Which of the crystals that contain tin has the wanted effective hole mass

Among 14 crystals that contain tin, we look for one with an effective hole mass of 0.723 mₑ, within 0.100 mₑ. Each candidate is calculated in turn with rSCAN in VASP. Before these calculations, the crystal structures had been relaxed with PBE.

Previous calculations supply the following values of band gap:

| candidate | band gap (eV) |
|---|---|
| SnO2 (rutile) | 1.3 |
| Mg2GeSnO6 (R3) | 3.6 |
| Pt2Sn2SeS7 (Cm) | 0.9 |
| HfSnO4 (P2/c) | 3.8 |
| SnSiO4 (P6_3) | 3.5 |
| BaSr2Ti2SnO9 (P3m1) | 2.8 |
| Sn2Bi2O7 (Fd-3m) | 3.1 |
| BaSrTiSnO6 (Pmmm) | 2.8 |
| Si2GeSnO8 (Pm) | 2.7 |
| SnC (R3m) | 0.9 |
| Ba2Ti4SnPbO12 (Amm2) | 1.9 |
| GeSnBi2O7 (Imma) | 3.0 |
| BaTi2SnO6 (I4mm) | 1.7 |
| Si3Ge5Sn2 (Cm) | 0.3 |

Earlier results for crystals that contain tin show that those with a larger band gap mostly have a larger effective hole mass. This guides the choice among the candidates.

1. For BaSr2Ti2SnO9, calculated first, the result is 1.167 mₑ.
2. This is too high, so a crystal with a smaller band gap is next: Ba2Ti4SnPbO12, with 1.9 eV. It gives 1.440 mₑ.
3. For Ba2Ti4SnPbO12 the value went the wrong way, although the rule of thumb suggested otherwise. The band gap alone does not decide the outcome. To lower the result, we choose Pt2Sn2SeS7, whose band gap of 0.9 eV is smaller. The calculation gives 0.754 mₑ.

With a value this close to the target of 0.723 mₑ, this crystal is the answer, found after three runs.